**Finding the biaxial strain in the (0001) plane that gives Al2GaAs3 (P3m1) a chosen minimum direct gap**

The task is to find the biaxial strain in the (0001) plane at which Al2GaAs3 (P3m1) has a minimum direct gap of 1.20 eV, within 0.02 eV. The calculations are carried out with PBEsol in FLEUR MaX-R8.1. The runs are restricted to -2.4, -1.2, 0, +1.2 and +2.4 %, and no other settings can be used.

The first calculation is made at 0 % and gives 1.02 eV. That value is too low, but a single run does not show in which direction to move. A second run at +1.2 % gives 0.79 eV. A straight line through the last two runs reaches the target at about -0.9 %. The nearest available setting is -1.2 %, which gives 1.13 eV. Not far enough yet, so the next run goes further, to -2.4 %. The result is 1.19 eV. That is within the tolerance, so the search finishes after four runs.